Calculations with SevenNet-l3i5 in SevenNet 0.13.0 serve to find the biaxial strain in the (0001) plane at which the density of In4SbAs2P (R3m) equals 5.048 g/cm³ within 0.010 g/cm³. Calculations are available only at 0, +1, +2 and +3 %.

The search starts at 0 %, which gives 5.186 g/cm³.
The value so far is too high. Since stretching a crystal usually lowers its density, the next setting is +1 %, which gives 5.117 g/cm³.
By a linear estimate from the last two runs, the target lies at about +2.0 %. The nearest setting, +2 %, yields 5.050 g/cm³.
The result meets the target of 5.048 g/cm³ within the tolerance, so the search stops here.